**Finding the pressure that gives Mg3Cu2Cl2O4 (I4/mmm) the mean nearest-neighbour distance we want**

We now use VASP 6.6.1 and r2SCAN to find out at what pressure the mean nearest-neighbour distance of Mg3Cu2Cl2O4 (I4/mmm) comes to 2.1156 Å, allowing a tolerance of 0.0020 Å. You cannot pick any setting you like, though. A run can be carried out at 0, 3, 6 and 12 GPa only.

A first run at 3 GPa returns 2.1261 Å. With the value currently too high, we can use the fact that pressure usually brings the atoms closer together. This points us to 12 GPa, which gives 2.0925 Å. A straight line through the last two runs reaches the target at about 5.8 GPa. The nearest setting available is 6 GPa, which gives 2.1146 Å. This is near enough to 2.1156 Å, so we stop after three runs.